Task: find the biaxial strain in the (100) plane at which the strain normal to the plane of Cd2SeS (C2/m) reaches 1.1 %, within 0.1 %. Calculations with PET-OMat-S in UPET 0.3.1 answer this. Only the following settings are available for runs: -1.5, -0.75, +0.75 and +1.5 %.

The search begins at −0.75 %, with a result of 0.5 %.

The value is too low. Since a crystal that is stretched in a plane usually gets thinner across it, the next run uses −1.5 %, which gives 1.1 %.

With this result inside the tolerance, the search ends. It took two runs.